**Tuning the density of Ga4AsPN2 (Pm) by biaxial strain in the (010) plane**

The question addressed is which biaxial strain in the (010) plane gives Ga4AsPN2 (Pm) a density of 5.187 g/cm³ to within 0.008 g/cm³. The answer comes from a series of PBEsol calculations in VASP 6.6.1. No runs can be made between the listed settings, which are 0, +0.8, +1.6 and +2.4 %.

Starting at 0 %, the workflow obtains 5.335 g/cm³. It is known that stretching a crystal usually lowers its density. With the value so far too high, the workflow continues on the side this indicates and calculates +1.6 %, which yields 5.232 g/cm³. A linear estimate based on the last two runs gives about +2.30 %, and the run at the nearest available setting, +2.4 %, results in 5.185 g/cm³. With this, the target of 5.187 g/cm³ is met within the tolerance, and no further runs are needed.